### InAgSe2 (R-3m): the share of Se replaced by Te that gives a chosen volume per atom

At which share of Se replaced by Te does the volume per atom of InAgSe2 (R-3m) come to 27.3 Å³? The tolerance is 0.2 Å³. Runs are done with r2SCAN in the unnamed plane-wave code. The choice is limited to 0, 16.7, 50, 83.3 and 100 %. Runs at other settings are not possible.

Starting point: 16.7 %. Result: 23.4 Å³. The value lies below the target. A second run at 83.3 % should show the direction. It gives 26.5 Å³.

Not far enough yet. Going on to 100 % gives 27.2 Å³. The value is within the tolerance. The target was 27.3 Å³. Runs made: three runs.